Share of Cd replaced by Zn as a control on the density of Cd5SeS4 (Imm2)

The question here concerns Cd5SeS4 (Imm2): for what share of Cd replaced by Zn is its density equal to 4.964 g/cm³, within 0.030 g/cm³? I address it with PBEsol, as implemented in VASP. Calculations are available only at the following settings: 0, 20, 60, 80 and 100 %.

I started the search at 0 %, where the value comes out as 5.019 g/cm³.

I began at one end of the range of settings, and the result there was too high. All remaining candidates lie on the opposite side, so the second run uses 20 %. It gives 4.949 g/cm³. This lies within the tolerance of the target, so I end the search here, after two runs.